LiBiO3 (R-3c): the pressure that gives a wanted mean nearest-neighbour distance

At which pressure does the mean nearest-neighbour distance of LiBiO3 (R-3c) reach 1.918 Å, within 0.003 Å? Calculations with PBEsol in the unnamed plane-wave code answer this. We can run at 0, 2, 4 and 8 GPa and at no other setting.

The first run, at 0 GPa, gives 1.949 Å. So far the result is too high, and pressure usually brings the atoms closer together. The search therefore moves to 2 GPa, with 1.933 Å. A straight line through the last two runs reaches the target near 3.9 GPa. The nearest available setting, 4 GPa, gives 1.919 Å. The result is within tolerance, which ends the search after three runs.